Target: a minimum direct gap of 0.32 eV for GaIn3Te2Se2 (P3m1), within 0.01 eV. The setting varied is biaxial strain in the (0001) plane, and each run is carried out with PBE+D3(BJ) in VASP 6.6.1. The permitted settings are fixed at -1, -0.5, 0 and +0.5 %, and no other values can be requested.

A first calculation at −1 % returns 0.40 eV. The first run used a setting at the end of the available range, and its result was too high. Only settings on one side therefore remain, and the next to try is 0 %, which gives 0.23 eV. A straight line through the last two runs reaches the target at about −0.53 %. The nearest available setting is −0.5 %, which gives 0.32 eV. This meets the target of 0.32 eV within the tolerance, which concludes the search.

A complete list of the runs, in chronological order, is given below.

<table>
<tr><th>strain (%)</th><th>minimum direct gap (eV)</th></tr>
<tr><td>−1</td><td>0.40</td></tr>
<tr><td>0</td><td>0.23</td></tr>
<tr><td>−0.5</td><td>0.32</td></tr>
</table>